The biaxial strain in the (110) plane is varied until the calculated strain normal to the plane of HfC (rock salt) comes within 0.05 % of 0.37 %. All runs use PET-MAD-S 1.6 in UPET. Calculations can be carried out only at the following settings: -1, -0.5, +0.5 and +1 %.

The search begins at +0.5 %, where the result is -0.24 %. At this stage the result was too low. It is known that a crystal that is stretched in a plane usually gets thinner across it. Accordingly, the search moved to -0.5 %, where the calculated value was 0.24 %. Drawing a straight line through the two latest results gives about -0.77 % for the target. The run is made at -1 %, the nearest available setting, and yields 0.49 %. For -1 % the result was 0.49 %, the closest obtained to the target of 0.37 %. It nevertheless lies outside the tolerance, as does the result for the other neighbouring setting, and no setting between -1 % and -0.5 % is available. Linear interpolation between them gives about -0.76 %.

The following table gives all runs in order of execution.

```
strain (%)  normal strain (%)
0.5                     -0.24
-0.5                     0.24
-1                       0.49
```